This section searches 10 crystals that contain potassium for a Young's modulus of 53 GPa, with a tolerance of 10 GPa. Each candidate is calculated in turn with PBEsol using the unnamed code.

The table below lists the volume per atom of every candidate, taken from earlier calculations.

\begin{tabular}{lrr}
\hline
candidate & structure & volume per atom (Å³) \\
\hline
K4PBr & R-3m & 39.539 \\
Cs3K2AgSb2 & R-3m & 40.052 \\
KAgTe & P4/nmm & 29.255 \\
KLaHfO4 & P4/nmm & 15.488 \\
KSbO2 & R-3m & 16.361 \\
KCuO & I4/mmm & 19.262 \\
CsRbK2Nb4O12 & I4/mmm & 13.039 \\
K2TaBiO6 & Fm-3m & 13.509 \\
KCdF3 & cubic perovskite & 16.863 \\
K3Ta2NbO9 & P4/mmm & 12.663 \\
\hline
\end{tabular}

Within crystals that contain potassium, earlier results link a larger volume per atom to a smaller value of Young's modulus in most cases. The candidates are chosen accordingly. For K4PBr, the first candidate, the calculation gives 15 GPa. Too low a value calls for a smaller volume per atom, so KCuO (19.262 Å³) follows. It gives 39 GPa. The result lies below the target. The search therefore moves to KCdF3, whose volume per atom is smaller at 16.863 Å³, and obtains 59 GPa. This crystal fulfils the condition, which concludes the search.